Adjusting biaxial strain in the (001) plane to reach a target volume per atom in Si2GeN4 (P2_1/m)

Goal: find the biaxial strain in the (001) plane at which the volume per atom of Si2GeN4 (P2_1/m) equals 11.72 Å³ to within 0.02 Å³. Method: GFN1-xTB calculations in tblite 0.8.0. Only the following settings can be used in a run: -1.6, -0.8, 0, +0.8 and +1.6 %.

Run 1 is at 0 % and gives 11.83 Å³. The next run uses -0.8 % and gives 11.72 Å³. This choice follows from two facts: the value so far is too high, and stretching a crystal usually gives it more volume. This result is within the tolerance, and the search ends after two runs.